### How the shear strain between [001] and [110] can bring SiO2 (rutile) to a wanted band gap

To find out at which shear strain between [001] and [110] the band gap of SiO2 (rutile) equals 5.621 eV to within 0.006 eV, a series of LDA calculations was run in VASP 6.6.1. Only the settings 0, +2.25, +4.5 and +6.75 % were available for the runs.

A first run was made at 0 % and gave 5.673 eV. Run one used an end setting and came out too high. That leaves settings on one side only. Next is +4.5 %, which gives 5.622 eV. This value is sufficiently close to the target, and so no further runs were needed.